Target: a minimum direct gap of 0.94 eV for Ga2B3P5 (Imm2), within 0.01 eV. Setting to vary: strain along [001] under uniaxial stress. Each value is calculated with r2SCAN in GPAW. These calculations start from structures relaxed with PBEsol. Runs are possible only at -2.4, -1.2, 0, +1.2 and +2.4 %.

The search begins at +2.4 %, where the value is 1.05 eV. The first run used the setting at one end of the range, and its value came out too high. Only settings on one side remain, so 0 % is next. It gives 0.94 eV. The result lies within the tolerance, so the search is over.